## The biaxial strain in the (001) plane at which WMo3Te5Se3 (Pm) reaches a target strain normal to the plane

The task: find the biaxial strain in the (001) plane at which WMo3Te5Se3 (Pm) has a strain normal to the plane of 2.0 %, to within 0.3 %. We compute with PBE+D3(BJ) in VASP. The set of possible settings consists of -3, -1.5, +1.5 and +3 % and nothing in between.

A first run at +1.5 % returns −1.6 %. The current result is too low. We use the fact that a crystal that is stretched in a plane usually gets thinner across it and choose −3 % as the next setting. This run gives 3.6 %. Through the last two results, a straight line hits the target near −1.6 %. At −1.5 %, the nearest setting we can use, we get 1.9 %. With this run the target 2.0 % is met within the tolerance. The search is complete after three runs.